### Selecting a crystal by elastic constant C33 from crystals of three elements

Of 14 crystals of three elements, one is sought whose elastic constant C33 comes to 101.0 GPa, within 10.0 GPa. Each candidate is calculated in turn with PET-MAD-S 1.6 in UPET. From earlier calculations, the candidates have the following values of mean nearest-neighbour distance:

```
candidate,structure,mean nearest-neighbour distance (Å)
Al4CuPt,R-3m,2.5102
YHfC2,R-3m,2.3865
CsAgF2,P4/mmm,2.7439
MgZnSe2,P6_3mc,2.4878
Nb4As3C,P3m1,2.5053
RbBr2Cl,P4/mmm,2.7308
MgAgP,P4/nmm,2.6193
ThCu2Si2,P4/nmm,2.5353
Zn3CdTe4,P3m1,2.6659
TiNbN2,R3m,1.9752
GaIn5Sb6,P3m1,2.7859
HfGe5N8,R-3m,1.9370
HfWN2,P-6m2,2.1854
Ga2TeS2,I4/mmm,2.6960
```

For crystals of three elements, earlier results link a larger mean nearest-neighbour distance to a lower elastic constant C33 in most cases. The choice of the next candidate follows this trend.

The first candidate is TiNbN2, with an elastic constant C33 of 333.1 GPa. Too high, so the search moves to a larger mean nearest-neighbour distance. The choice is YHfC2, with 2.3865 Å, which gives 277.8 GPa. The result is too high. A crystal with a larger mean nearest-neighbour distance follows, Ga2TeS2 at 2.6960 Å, and gives 94.3 GPa. This crystal meets the target of 101.0 GPa within the tolerance and is the one that was looked for.